Of 11 crystals of space group C2, which reaches a Debye temperature of 184 K (tolerance 10 K)? Each candidate is calculated in turn with PET-OMat-S in UPET.

Candidates with their known mean atomic mass:

```
candidate     mean atomic mass (u)
AlInCdTe2S2                   81.9
CsRbLa2Si8                    60.1
CdAg2SiSe2S2                  72.3
Al3Mo3SiGe2                   60.2
In2CuAgSe2S2                  77.9
Zn2Sn2As3P                    78.0
ScAlCdTe2S2                   72.0
Ti3NbSi4Ge4                   53.3
ZrTiSi3Ge                     49.3
YSc2In3N6                     50.6
CoCu2SnTe4                   101.9
```

Guide for the search: in crystals of space group C2, earlier results pair a higher mean atomic mass mostly with a lower Debye temperature.

1. For YSc2In3N6, calculated first, the result is 538 K.
2. The result is too high. The next candidate is AlInCdTe2S2, with a higher mean atomic mass of 81.9 u. It gives 198 K.
3. Since the value is above the target, CoCu2SnTe4 follows, with its higher mean atomic mass of 101.9 u. It gives 179 K.

The target was 184 K, and this crystal meets it. Search stopped after three runs.